## Finding the share of Ge replaced by Si that gives PdPtGe2 (Pmc2_1) a chosen lattice parameter b

Using PBEsol in VASP 6.6.1, we determine the share of Ge replaced by Si at which PdPtGe2 (Pmc2_1) attains a lattice parameter b of 6.135 Å, to within 0.008 Å. We compute this quantity only at 0, 25, 50, 75 and 100 %.

A first calculation at 75 % gives 6.031 Å. Being too low, this result needs a second run to indicate the direction. At 25 %, we obtain 6.103 Å.

Drawing a straight line through the two latest results places the target at about 3 %. At the nearest setting, 0 %, we find 6.135 Å. This result lies within the tolerance, and the search ends.